At which thickness of a film with (100) faces does the density of states near the Fermi level of Ga3Co (P4_2/mnm) reach 0.536 states/eV per atom, within 0.010 states/eV per atom? This was determined by PBEsol calculations in VASP. The setting may take the values 6.2, 9.3, 12.4 and 15.5 Å and no others.

The value obtained at 15.5 Å, the starting point, is 0.490 states/eV per atom. The value from the first run, taken at an end of the range, was too low. Since the search cannot go further in that direction, it proceeds to 12.4 Å, where the value is 0.534 states/eV per atom. This agrees with the target of 0.536 states/eV per atom within the tolerance, and the search ends after two runs.